One of 10 crystals of four elements with a band gap of 3.67 eV, within a tolerance of 0.10 eV, is sought. The candidates are calculated in turn with HISS, using the unnamed plane-wave code.

Values of the mean nearest-neighbour distance are available from earlier calculations for all candidates and are summarised in the following table.

| candidate | mean nearest-neighbour distance (Å) |
|---|---|
| SiGeSn2O8 (I-4m2) | 1.74 |
| Co2NiCuSn4 (C2/m) | 2.54 |
| GaNi4Sn2Sb (I4/mmm) | 2.47 |
| SrCaGe2O6 (P4/mmm) | 2.02 |
| KLiMnCl6 (P312) | 2.40 |
| TiMnIrGe (F-43m) | 2.57 |
| Al2GaIn2As5 (R3m) | 2.48 |
| SrCaGe2O6 (Pmma) | 2.02 |
| Sc2Ga4FeGe2 (I4/mmm) | 2.55 |
| MgBePb2As4 (I-4) | 2.42 |

For crystals of four elements, a larger mean nearest-neighbour distance has mostly been found to go with a smaller band gap in earlier results, and the choice of the next candidate is guided accordingly.

1. The first candidate is GaNi4Sn2Sb, for which a band gap of 0.00 eV is obtained.
2. Since the value falls short of the target, a candidate with a smaller mean nearest-neighbour distance is chosen, namely SrCaGe2O6 (P4/mmm) (2.02 Å). The calculation yields 3.75 eV.

Since this value lies within the tolerance, the crystal is identified as the one that was sought, two runs having been made in all.